Picking from crystals that contain strontium a crystal with the right elastic constant C33

Among 10 crystals that contain strontium, the aim was to find one whose elastic constant C33 is 126.3 GPa, give or take 10.0 GPa. Each candidate was calculated in turn with PBEsol, using the unnamed plane-wave code. Earlier calculations already give us the formation energy for every candidate, listed here:

```
candidate	structure	formation energy (eV/atom)
Sr3V2O8	R-3m	-2.93
SrCaTa2O6	P4/mmm	-2.90
Sr2NiCuP2	P-6m2	-0.88
Sr6SiSN2	P4/mmm	-0.81
K5Sr2Sb3	I4/mmm	-0.61
SrPt6B2	P6/mmm	-0.53
Sr2CaGa3Si3H3	R3	-0.46
Sr2MgS3	P-3m1	-1.92
BaSrMn2F12	R-3m	-3.02
SrMg2AlIn	I4mm	-0.22
```

For crystals that contain strontium, previous results suggest that where the formation energy is higher, the elastic constant C33 is mostly lower. I let that guide the search.

1. The first candidate was Sr6SiSN2, with an elastic constant C33 of 109.0 GPa.
2. That is too low, so the next candidate had a lower formation energy: Sr2NiCuP2, at −0.88 eV/atom. It gave 120.1 GPa.

This crystal fits the target, so no further candidates needed checking.